The question is which pressure brings the volume per atom of LuPO4 (I4_1/amd) to 11.11 Å³, within 0.04 Å³. It is answered by PBE calculations carried out with GPAW. Runs are available at 0, 3, 6 and 12 GPa and at no intermediate or further settings.

At 0 GPa, the first calculation gives 11.92 Å³. It is known that pressure lowers the volume per atom. With the current value too high, this points to 3 GPa as the next setting. The run gave 11.68 Å³. A linear estimate from the last two results gives about 10.1 GPa. The closest setting that can be used is 12 GPa, and it gives 11.10 Å³. Since this is close enough to 11.11 Å³, the search is complete.